Tuning the minimum direct gap of WTe2 (P6_3/mmc) by number of layers

Problem: find the number of layers for which the minimum direct gap of WTe2 (P6_3/mmc) equals 1.040 eV within a tolerance of 0.005 eV. Calculations use LDA in FLEUR. These calculations start from structures relaxed with rev-vdW-DF2. Consider only 1, 2, 3 and 4 layers, since runs at any other setting are not possible here.

A first calculation at 4 layers gives 0.999 eV. The first value is too low, and it was obtained at an end of the range. Only one direction is left. Setting 3 layers gives 1.014 eV.

The value moved toward the target but did not reach it, so we continue to 2 layers. The result is 1.037 eV. This meets the target of 1.040 eV within the tolerance. The search ends after three runs.

The runs described above are listed below in the order in which they were made.

| layers | minimum direct gap (eV) |
|---|---|
| 4 | 0.999 |
| 3 | 1.014 |
| 2 | 1.037 |